## Searching crystals of three elements for a target transverse speed of sound

Which of 14 crystals of three elements has a transverse speed of sound of 2.56 km/s, within 0.08 km/s? The transverse speed of sound is calculated with PET-OMat-S in UPET for one candidate at a time.

Earlier calculations give the volume per atom of each candidate, as listed below.

| candidate | volume per atom (Å³) |
|---|---|
| MnCdO2 (Cm) | 15.57 |
| Ti2MnFe (P4/mmm) | 13.07 |
| Li3CoF6 (R-3) | 10.25 |
| MnNi2Cu2 (I4/mmm) | 11.64 |
| TiFe6Si6 (P6/mmm) | 12.05 |
| TaNbN2 (Pmm2) | 11.03 |
| Ga4SbAs3 (Pmm2) | 25.30 |
| WSeO6 (P2_1) | 13.59 |
| CrRu6Mo (Pmm2) | 13.78 |
| NbVN (P3m1) | 12.33 |
| Zr2BC (R-3m) | 13.83 |
| CdPb2Cl6 (P-31m) | 30.09 |
| YAl3Ag2 (P6/mmm) | 19.28 |
| CoNiPt2 (I-4m2) | 13.41 |

For crystals of three elements, previous results indicate that the transverse speed of sound is mostly lower where the volume per atom is larger. The search uses this to select candidates.

The calculation for the first candidate, TaNbN2, yields 4.40 km/s.

Too high a result calls for a larger volume per atom. The choice falls on YAl3Ag2, whose volume per atom is 19.28 Å³, and it gives 2.64 km/s.

The result agrees with 2.56 km/s within the tolerance, which identifies this crystal as the one sought.